We want to find the biaxial strain in the (110) plane that brings the density of AlGa2Sb2N (I-4m2) to 5.08 g/cm³, give or take 0.01 g/cm³, using PBE in VASP 6.6.1. Runs can be done at -2, -1, 0, +1 and +2 %, but not at any setting in between or beyond.

Our starting point is 0 %, which gives 5.12 g/cm³. The current result is too high. Given that stretching a crystal usually lowers its density, the setting +2 % is the sensible next step, and it yields 5.04 g/cm³.

A straight line through the last two runs reaches the target at about +1.0 %. The nearest available setting is +1 %, which gives 5.08 g/cm³. That meets the target of 5.08 g/cm³. The search is complete after three runs.